At which thickness of a film with (100) faces does the minimum direct gap of KCdSb (P4/nmm) reach 0.52 eV, within 0.02 eV? Calculations with r2SCAN in VASP 6.6.1 answer this. Runs could be performed at 4.8, 9.6, 14.4 and 19.2 Å and at no other settings.

A first calculation at 4.8 Å gives 0.90 eV. With the first run placed at the extreme end of the range and its result too high, the search could only move in one direction. 9.6 Å was therefore tried next, giving 0.79 eV. Although the last step moved in the right direction, it fell short, and a run further on at 14.4 Å gives 0.66 eV. The direction was right, the distance not. At 19.2 Å, further along, the value is 0.51 eV. Since this is within the tolerance of the target value, the search was complete after four runs.